The question here is the biaxial strain in the (001) plane at which WB (I4_1/amd) attains a mean nearest-neighbour distance of 2.038 Å, within 0.002 Å, and it is answered by calculations with LDA in the unnamed code. Runs could be performed at -3, -2, -1 and 0 % and at no other settings.

At 0 %, the first run yields 2.083 Å. The value so far was too high. Since stretching a crystal usually moves its atoms apart, the next run moved to −1 %, which gave 2.067 Å.

A straight line through the last two runs reaches the target at about −2.8 %. The nearest available setting is −3 %, which gives 2.037 Å. The result falls within the tolerance, which concluded the search.